The task is to find a crystal with a surface energy of 2.8 J/m², within 0.1 J/m². There are 10 films with (111) faces that contain iron to choose from. We calculate them one by one with PET-OMat-S in UPET.

Below is the mean nearest-neighbour distance of each candidate, as found in earlier calculations.

```
candidate,crystal structure,film,mean nearest-neighbour distance (Å)
Fe3Ge(111),Cu3Au type,8.3 Å,2.5223
Fe3Pd(111),Cu3Au type,4.3 Å,2.5063
Fe3Ni(111),Cu3Au type,4.0 Å,2.4529
FePd3(111),Cu3Au type,4.4 Å,2.5907
Fe(111),bcc,10.5 Å,2.4003
FePt3(111),Cu3Au type,8.9 Å,2.6867
FeNi3(111),Cu3Au type,8.2 Å,2.4548
Fe3Pt(111),Cu3Au type,6.5 Å,2.5986
FeCo3(111),Cu3Au type,8.0 Å,2.4643
GaFe3(111),Cu3Au type,4.2 Å,2.4716
```

For films with (111) faces that contain iron, earlier results link mean nearest-neighbour distance and surface energy. Where the mean nearest-neighbour distance is larger, the surface energy is mostly lower. This helps us pick candidates.

1. We begin with FePt3(111) and obtain 1.6 J/m².
2. This lies below the target. So we move to a smaller mean nearest-neighbour distance. Fe3Ni(111) has 2.4529 Å and gives 2.2 J/m².
3. Too low. We need a smaller mean nearest-neighbour distance, so we take Fe(111) (2.4003 Å). It gives 2.8 J/m².

It is within the tolerance, so the search ends with this crystal.